We wanted to find the pressure at which the density of WSnO5 (Pmn2_1) came to 6.69 g/cm³, within 0.02 g/cm³, and answered this with r2SCAN calculations in VASP. Calculations were limited to the settings 0, 3, 6 and 9 GPa.

The search started with a run at 0 GPa, which gave 6.45 g/cm³. The result so far was too low. Since pressure raises the density, the next run used 3 GPa, which gave 6.56 g/cm³. The linear estimate from the last two runs was about 6.5 GPa. The closest setting available was 6 GPa, and it gave 6.66 g/cm³. Since the last step had not gone far enough, we continued to 9 GPa, which gave 6.75 g/cm³. We found that the target of 6.69 g/cm³ fell between the results for 6 GPa and 9 GPa, which were adjacent settings. Neither was within the tolerance. The best available setting was therefore 6 GPa, with 6.66 g/cm³, and a straight line between the two results suggested about 7.0 GPa.